### Adjusting biaxial strain in the (001) plane to reach a target density for LaScIn6 (P4/mmm)

Which biaxial strain in the (001) plane gives LaScIn6 (P4/mmm) a density of 7.474 g/cm³, within 0.020 g/cm³? Each run is a PBEsol calculation in VASP. The available settings are 0, +1.2, +2.4 and +3.6 %, and no runs can be made at other values.

Run 1 at +3.6 % yields 7.203 g/cm³. The last result is too low, and stretching a crystal usually lowers its density. The next run therefore uses +2.4 % and gives 7.300 g/cm³. Drawing a straight line through the last two results gives about +0.2 %. 0 % is the nearest setting and yields 7.517 g/cm³. Runs at 0 % and +2.4 % enclose the target. The run at +1.2 % in between gives 7.405 g/cm³. The target of 7.474 g/cm³ falls between the results of two adjacent settings, 0 % and +1.2 %. Both miss the tolerance, so the search stops without a match. The best available is 0 % at 7.517 g/cm³. A linear estimate places the target at about +0.5 %.

Each run from the text above is listed below in the sequence in which it was done.

```
strain (%),density (g/cm³)
3.6,7.203
2.4,7.300
0,7.517
1.2,7.405
```